The task is to find the biaxial strain in the (001) plane at which Li2Si2O5 (Ccc2) has a density of 2.39 g/cm³, to within 0.01 g/cm³. Each run uses PBEsol in VASP. Runs can only be done at 0, +1, +2 and +3 %. Nothing in between is available.

The first run, at 0 %, gives 2.43 g/cm³.
We know that stretching a crystal usually lowers its density. With the value so far too high, the next setting to try is +2 %. It gives 2.36 g/cm³.
The linear estimate from the last two runs puts the target near +1.1 %. We run at +1 %, the closest setting, and obtain 2.39 g/cm³.
That is close enough to the target of 2.39 g/cm³, so the search stops here after three runs.

The following table summarizes every run so far, in chronological order.

| strain (%) | density (g/cm³) |
|---|---|
| 0 | 2.43 |
| 2 | 2.36 |
| 1 | 2.39 |